## Search over biaxial strain in the (100) plane for a given strain normal to the plane of Hf4NbN5 (I4/mmm)

For Hf4NbN5 (I4/mmm), the strain normal to the plane depends on the biaxial strain in the (100) plane. Runs with PBE in VASP 6.6.1 find the biaxial strain in the (100) plane that gives −1.676 %, within 0.200 %. Runs are possible only at -2.4, -1.2, +1.2 and +2.4 %.

The search starts at −1.2 %. The result is 0.962 %. The value is too high. We know that a crystal that is stretched in a plane usually gets thinner across it. So we move to +1.2 %. The result is −0.833 %. A linear estimate from the last two runs gives about +2.3 %. The run is made at +2.4 %, the nearest setting. Result: −1.649 %. At +2.4 %, the result is −1.649 %. The target is met after three runs.

Each run described above appears in the table, in the order in which it was made.

| strain (%) | normal strain (%) |
|---|---|
| −1.2 | 0.962 |
| 1.2 | −0.833 |
| 2.4 | −1.649 |